# Finding the share of In replaced by Ga that gives Sc2AlInN4 (P2/m) the wanted mean nearest-neighbour distance

Using PET-OMat-S in UPET 0.3.1, I search for the share of In replaced by Ga at which the mean nearest-neighbour distance of Sc2AlInN4 (P2/m) equals 2.168 Å, within 0.003 Å. For this question, I am limited to 0, 33.3, 66.7 and 100 %.

The first run, at 100 %, gives 2.143 Å. At the extreme setting I started from, the result was too low. With just one direction left open, 66.7 % is next, and it gives 2.150 Å.

The change was in the right direction, though not large enough. A run further on, at 0 %, yields 2.195 Å. Fitting a straight line through the two latest runs, I estimate 40 %. At 33.3 %, the closest setting available, the value is 2.169 Å. That meets the tolerance, and the search is complete.

For reference, here are all the runs from this section, in the order I carried them out.

| share replaced (%) | mean nearest-neighbour distance (Å) |
|---|---|
| 100 | 2.143 |
| 66.7 | 2.150 |
| 0 | 2.195 |
| 33.3 | 2.169 |